At which thickness of a film with (110) faces does the band gap of LiH (rock salt) reach 2.862 eV, within 0.020 eV? I answer this with LDA calculations in ABINIT. The crystal structures used here had been relaxed beforehand with PBE. The workflow only runs at a fixed set of settings, so I can choose among 5.7, 8.5, 11.4 and 14.2 Å and no other values.

At 11.4 Å, the first calculation yields 2.726 eV. Too low so far. I need a second point to see the direction, and the run at 8.5 Å gives 2.861 eV. This result is close enough to the target of 2.862 eV, and I end the search after two runs.